### Crystals of four elements: screening for a target transverse speed of sound

This report follows a search among 15 crystals of four elements. The target is a transverse speed of sound of 2.28 km/s within 0.09 km/s, and we calculate each candidate with SevenNet-l3i5 in SevenNet.

The candidates and their mean nearest-neighbour distances, known from earlier calculations, appear in the table.

| candidate | structure | mean nearest-neighbour distance (Å) |
|---|---|---|
| Sc2AlGaAs4 | Amm2 | 2.5518 |
| Sr4InAuN2 | Amm2 | 2.6871 |
| Sc2GeTe2Se2 | R-3m | 2.6850 |
| NbW4MoC6 | Cm | 2.1899 |
| NiPd2RuSi4 | Pm | 2.3913 |
| HfPbO2F2 | R3m | 2.1748 |
| Mg4ZnCd2O7 | Cm | 2.1157 |
| Ge8Te3Se2S3 | C2/m | 2.6916 |
| TiNbSi3Ge | C2 | 2.5819 |
| MgZnCdTe3 | P3m1 | 2.7639 |
| Sc2Ge3Te3Se3 | C2/m | 2.7836 |
| Mg6Te4SeS | P3 | 2.6382 |
| Na2TaSbO6 | R-3 | 2.0724 |
| Hf2SiSnO8 | P-1 | 1.9222 |
| AlIn2SbAs2 | Imm2 | 2.6353 |

For crystals of four elements, earlier results show that the transverse speed of sound mostly falls as the mean nearest-neighbour distance rises, with a larger mean nearest-neighbour distance giving a lower transverse speed of sound. This steers the search. The first candidate is Sc2GeTe2Se2, and its transverse speed of sound comes out at 1.23 km/s. The result is too low, so we move to a crystal with a smaller mean nearest-neighbour distance: NiPd2RuSi4, with 2.3913 Å. It gives 2.50 km/s. To bring the value down, we take Sc2AlGaAs4, a crystal with a larger mean nearest-neighbour distance of 2.5518 Å. The result is 1.32 km/s. The search ends without a match. The results so far and the rule that guides the search place the wanted crystal at a mean nearest-neighbour distance between 2.3913 Å and 2.5518 Å, but none of the untried candidates falls in that range. The closest result is that of NiPd2RuSi4, at 2.50 km/s.